We seek the pressure at which LuAl2BiO6 (P4/mmm) attains a band gap of 2.999 eV to within 0.010 eV, determining it through revPBE calculations in SIESTA 5.4.2. The geometries entering these calculations stem from an earlier relaxation with PBE. Only the settings 0, 2.5, 5, 7.5 and 10 GPa are accessible to the calculations, which restricts the comparison to these points.

At 0 GPa, the initial calculation yields 2.759 eV. A value that is too low at the very end of the range leaves only the settings on one side to be tried, and the search accordingly moved to 2.5 GPa, where the result was 2.822 eV.

A straight line through the last two runs reaches the target at about 9.5 GPa, and the nearest available setting, 10 GPa, gives 2.997 eV. This value is within the tolerance of the target, so no further runs were needed, and the search was complete after three runs.